This search goes through 11 crystals of two elements to find a maximum instantaneous d-shell moment of 1.008 μB within 0.100 μB. The calculations use PBEsol+DMFT in w2dynamics 1.1.5 on the bands of Quantum ESPRESSO 7.5, one candidate at a time. The crystal structures had been relaxed beforehand with a different method, PBEsol. DMFT describes the paramagnet at 600 K.

The maximum lasting d-shell moment of each candidate is known from earlier calculations. The values are listed below.

```
candidate    structure  max. lasting moment of a d shell (μB)
VPt2              Immm                                  0.288
NiPt2           I4/mmm                                  0.352
YNi2       cubic Laves                                  0.049
MnCd2           P4/mmm                                  3.364
MnNi7             Cmmm                                  3.387
MnIr5             Cmmm                                  1.693
Mo3Ge            Pm-3n                                  0.064
NiBr3             R-3c                                  0.294
NbFe3       Cu3Au type                                  0.766
IrMo              Pmma                                  0.102
Co3Pt2           P-3m1                                  1.181
```

Earlier results are available for crystals of two elements. They show that the maximum instantaneous d-shell moment mostly rises with the maximum lasting d-shell moment, so a larger maximum lasting d-shell moment points to a larger maximum instantaneous d-shell moment. This guides the selection. For VPt2, the first candidate, the maximum instantaneous d-shell moment is 1.903 μB. Too high a result calls for a smaller maximum lasting d-shell moment. The candidate YNi2, at 0.049 μB, gives 1.021 μB. The result agrees with the target of 1.008 μB within the tolerance. This crystal is the one looked for.